Runs with PET-OMAD-S in UPET 0.3.1 search for the pressure that brings the lattice parameter c of Ge2SeS (R-3m) to 18.45 Å, within 0.02 Å. The available settings are 0, 2, 4 and 6 GPa, and nothing in between can be run.

The first run, at 4 GPa, gives 18.57 Å.

Current value: too high. It is known that pressure usually shortens the lattice parameters. Accordingly, 6 GPa comes next and gives 18.44 Å. Close enough to 18.45 Å. The search stops after two runs.